At which share of Te replaced by Se does TaMoTe4 (single layer) reach a lattice parameter a of 3.407 Å, within 0.010 Å? We settle this with r2SCAN calculations done in VASP 6.6.1. The calculations can be done at 0, 25, 50, 75 and 100 % and at no other settings.

The search begins at 75 %, with a result of 3.465 Å. This is too high. A single run says nothing about which way the value moves, so we tried 50 % as well and got 3.527 Å. The last two runs define a straight line that crosses the target at about 98 %. At 100 %, the closest setting we can use, the result is 3.409 Å. This lies close enough to the target value of 3.407 Å, so no further runs are needed.

For reference, all of these runs are collected in the following table in the order they were carried out.

```json
[
  {"share replaced (%)": 75, "a (Å)": 3.465},
  {"share replaced (%)": 50, "a (Å)": 3.527},
  {"share replaced (%)": 100, "a (Å)": 3.409}
]
```